This search looks for the strain along [100] under uniaxial stress at which CoNiCu2 (Pmm2) has a density of 8.860 g/cm³, within 0.005 g/cm³. Each run uses EAM in LAMMPS 22 Jul 2025. Runs are available only at -1, 0, +1 and +2 %.

The search starts at 0 %. The result is 8.893 g/cm³. So far the result is too high. Because stretching a crystal usually lowers its density, the search moved to +2 %. That run gave 8.822 g/cm³. From a straight line through the last two runs, the target lies at about +0.9 %. At +1 %, the nearest setting, the result is 8.858 g/cm³. No further runs are needed. The tolerance is met.